Aim of this series: pick out, from 12 crystals of space group I4/mmm, a crystal with a formation energy of -0.950 eV/atom within 0.090 eV/atom, calculating one candidate at a time with MACE-MPA-0 in MACE. Earlier calculations had given the mean nearest-neighbour distance for every candidate. These values are listed below.

```
candidate      mean nearest-neighbour distance (Å)
Ag5Hg4                                        2.96
Co2Pt3Si10                                    2.39
Mn2CoNi12Pt                                   2.51
VPd3                                          2.75
Al2SeO2                                       2.13
NbSb5O6                                       2.23
Cr4FeRu3N2                                    2.04
ScGa4Mo2                                      2.63
Mg3Zn2O5                                      2.13
Ni2CuIr                                       2.56
ZrHf2NbPb4O12                                 2.22
InAu2                                         2.84
```

For crystals of space group I4/mmm, earlier results showed mean nearest-neighbour distance and formation energy rising together: where the mean nearest-neighbour distance was larger, the formation energy was mostly higher as well. The candidates were chosen accordingly.

Run 1 was on Ni2CuIr. The formation energy came to 0.033 eV/atom. To bring the value down toward the target, a smaller mean nearest-neighbour distance was tried: ZrHf2NbPb4O12, at 2.22 Å, which gave -2.525 eV/atom. From a straight line through the last two points, the target lay at a mean nearest-neighbour distance of about 2.43 Å. Co2Pt3Si10, at 2.39 Å, was the closest match left, and it gave -0.422 eV/atom. Since the value was too high, the next candidate needed a smaller mean nearest-neighbour distance. NbSb5O6, at 2.23 Å, was run and gave -0.957 eV/atom. Its result lay within the tolerance, so this was the crystal looked for. The search ended after four runs.